At what biaxial strain in the (001) plane would the minimum direct gap of TaNbAl2O8 (Cm) reach 3.17 eV, within 0.02 eV? Calculations with PBE in GPAW 26.7.0 were used to find out. Only a fixed set of settings was available for the simulations: -3, -2, -1 and 0 %.

The initial run was made at -1 % and gave 3.34 eV. Too high, and with only one point the direction was unknown. A second run at -2 % gave 3.50 eV. A straight line through the last two runs reached the target at about +0.1 %. The nearest available setting was 0 %, which gave 3.16 eV. This result fell within the tolerance, so no further runs were needed. In all, the search took three runs.